The density of Sr2TiRuO6 (I4/m) was calculated with CP2K 2026.2 at the PBE level for several values of the biaxial strain in the (100) plane, until a value of 5.605 g/cm³ was reached within 0.005 g/cm³. The search is limited to the values -0.5, 0, +0.5 and +1 %, at which calculations can be performed.

The first calculation, performed at +1 %, yielded 5.571 g/cm³. The value obtained so far was too low. Since stretching a crystal usually lowers its density, the search moved to +0.5 %, which gave 5.605 g/cm³. Agreement within the tolerance was thereby reached after two runs, and the search was ended.